## Going through crystals of space group P3m1 that contain carbon to match an elastic constant C11

Here we have 15 crystals of space group P3m1 that contain carbon, and we want the one whose elastic constant C11 is 435.30 GPa, give or take 20.00 GPa. The elastic constant C11 of each candidate gets calculated with PET-OMat-S in UPET 0.3.1, one after the other.

Here is the volume per atom for every candidate, taken from earlier calculations:

\begin{tabular}{lr}
\hline
candidate & volume per atom (Å³) \\
\hline
TaWMo2CN3 & 10.464 \\
Cr3Al2WC2 & 11.798 \\
Si7GeC8 & 10.695 \\
Si5C & 16.845 \\
Ge5Sn2C & 23.909 \\
NbVC & 12.628 \\
VMoC & 11.770 \\
TiTaNbC3 & 10.976 \\
VGaSiC & 15.072 \\
VSnPbC & 21.364 \\
In2CS & 21.449 \\
TiWC & 12.664 \\
Si4Ge5Sn2C & 22.275 \\
TiGe3C4 & 12.523 \\
ZrCr3CN3 & 9.342 \\
\hline
\end{tabular}

Because earlier results for crystals of space group P3m1 that contain carbon show a larger volume per atom mostly paired with a lower elastic constant C11, the volume per atom guides which candidate to try.

First up is TaWMo2CN3, at 592.41 GPa.

The value is too high. A crystal with a larger volume per atom is taken next, VGaSiC (15.072 Å³), and gives 112.29 GPa.

A straight line through the last two results puts the target at a volume per atom of about 11.972 Å³. Of the candidates left, Cr3Al2WC2 is nearest, at 11.798 Å³, and gives 321.70 GPa.

From a straight line through the last two results, we'd want a volume per atom around 10.022 Å³. That points to Si7GeC8 (10.695 Å³), with a result of 465.96 GPa.

Taking a straight line through the last two results, the target lands at a volume per atom near 10.929 Å³, so we try TiTaNbC3, at 10.976 Å³, and get 510.86 GPa.

That didn't go as expected. With TiTaNbC3 we landed further from the target, so clearly the volume per atom isn't all that matters. We are above the target. We pick a crystal with a larger volume per atom. That is VMoC, with 11.770 Å³, and it gives 449.39 GPa.

This is the crystal that meets 435.30 GPa, and we stop.